Screening crystals that contain zirconium for a target density of states near the Fermi level

Among 11 crystals that contain zirconium, a crystal is sought whose density of states near the Fermi level equals 0.215 states/eV per atom to within 0.008 states/eV per atom. Candidates are calculated one after the other with PBE in GPAW 26.7.0. The calculations were performed on structures relaxed beforehand with rev-vdW-DF2. Prior to the search, the mean atomic mass of each candidate is known. These values are given below.

| candidate | structure | mean atomic mass (u) |
|---|---|---|
| ZrWSeS3 | P3m1 | 75.0 |
| ZrSnTe4 | P3m1 | 120.1 |
| Zr2Si3GeC4 | P3m1 | 38.7 |
| Zr3Te2Se4 | P-3m1 | 93.9 |
| ZrSi3Ge2C2 | P3m1 | 43.1 |
| ZrWTe3Se | P3m1 | 122.8 |
| ZrMoTe4 | P-6m2 | 116.3 |
| ZrWSb2Cl2 | P-6m2 | 98.2 |
| ZrCuGe2O5 | P3m1 | 42.2 |
| ZrPbAsN | P3m1 | 96.8 |
| ZrWSe2S2 | P3m1 | 82.9 |

Within crystals that contain zirconium, earlier results show a higher density of states near the Fermi level mostly accompanying a higher mean atomic mass, which guides the selection.

For ZrWTe3Se, the first candidate, the calculated density of states near the Fermi level is 0.329 states/eV per atom. The result lies above the target. Moving to a lower mean atomic mass, the next candidate is Zr3Te2Se4, at 93.9 u, and it gives 0.209 states/eV per atom. The result matches the target of 0.215 states/eV per atom, so this is the crystal that was looked for.